The aim was to find the biaxial strain in the (0001) plane at which the volume per atom of GaIn2N3 (P-3m1) reached 12.055 Å³ within 0.030 Å³. This was determined from MACE-MPA-0 calculations in MACE. The grid of settings comprised 0, +1, +2 and +3 % only.

At 0 %, the initial calculation yielded 11.867 Å³. The result was too low. It is known that stretching a crystal usually gives it more volume. The search therefore moved to +2 %, and this run gave 12.206 Å³.

The straight line through the previous two runs crossed the target at about +1.1 %. At +1 %, the setting nearest to this, the value was 12.037 Å³. This was within the tolerance, and the search ended.